For Ca2SiO4 (I4/mmm), we vary the biaxial strain in the (110) plane and calculate the mean nearest-neighbour distance with rigid-ion Morse in LAMMPS until it meets 2.007 Å, within 0.002 Å. Our setup supports runs at -1, 0, +1 and +2 % only.

A first run at 0 % returns 1.979 Å.

The current result is too low, and stretching a crystal usually moves its atoms apart. The next run therefore uses +2 % and yields 2.006 Å. The target of 2.007 Å is met within the tolerance, so no further run is needed.